## The biaxial strain in the (001) plane at which TiCo (CsCl type) reaches a chosen volume per atom

The task was to determine the biaxial strain in the (001) plane that brings the volume per atom of TiCo (CsCl type) to 12.991 Å³ within 0.020 Å³. I used PET-OMat-S in UPET 0.3.1 for this. Only the settings -4.5, -3, -1.5 and 0 % can be run, and no values in between.

The calculation at 0 %, the first of the series, gave 13.262 Å³. It is known that stretching a crystal usually gives it more volume. As the value was too high, the next run used −1.5 %, and the result was 13.082 Å³. This was a step in the right direction but not a sufficient one, so I went on to −3 %. It gave 12.985 Å³. As this is within the tolerance, no further runs were needed. The search took three runs in total. Between the runs, exactly 12.991 Å³ would lie at about −2.91 %, by interpolation.